We ask what biaxial strain in the (0001) plane brings the mean nearest-neighbour distance of ZnS (R3m) to 2.344 Å, allowing a deviation of 0.002 Å. The answer is sought through calculations with PBE in VASP. Runs are possible at no settings other than -3, -2, -1 and 0 %, so the question can be answered only to within the spacing of this set.

A first calculation at 0 % yields 2.357 Å. It is known that stretching a crystal usually moves its atoms apart. With the current value too high, this fixes the side on which the search must continue, and the run with −1 % returned 2.344 Å. This lies within the tolerance, and the search ends here.